This workflow searches 12 crystals that contain selenium for one whose density equals 8.6 g/cm³ to within 0.1 g/cm³, calculating candidates one after another with PBEsol+D4 in the unnamed plane-wave code.

The following table lists the known mean atomic mass of each candidate.

<table>
<tr><th>candidate</th><th>structure</th><th>mean atomic mass (u)</th></tr>
<tr><td>In3Se</td><td>Cu3Au type</td><td>106</td></tr>
<tr><td>PtSe2</td><td>CdI2 type</td><td>118</td></tr>
<tr><td>InSe</td><td>R3m</td><td>97</td></tr>
<tr><td>MnSe</td><td>rock salt</td><td>67</td></tr>
<tr><td>SnSe</td><td>rock salt</td><td>99</td></tr>
<tr><td>CdSe</td><td>zinc blende</td><td>96</td></tr>
<tr><td>Bi2TeSe2</td><td>R-3m</td><td>141</td></tr>
<tr><td>ZnSe</td><td>zinc blende</td><td>72</td></tr>
<tr><td>LaSe</td><td>rock salt</td><td>109</td></tr>
<tr><td>PbSe</td><td>rock salt</td><td>143</td></tr>
<tr><td>LaSe</td><td>CsCl type</td><td>109</td></tr>
<tr><td>As2Se</td><td>I4_1/amd</td><td>76</td></tr>
</table>

Earlier results for crystals that contain selenium indicate that a higher mean atomic mass mostly goes with a higher density, and the workflow uses this to choose among the candidates.

The first calculation, for LaSe (CsCl type), yields 7.6 g/cm³.

The result falls short of the target, so the search moves to Bi2TeSe2, whose mean atomic mass of 141 u is higher. It gives 8.1 g/cm³.

Since the result lies below the target, a crystal with a higher mean atomic mass is taken next: PbSe, at 143 u, which gives 8.6 g/cm³.

With this value the crystal meets the requirement, and no further candidates need to be calculated.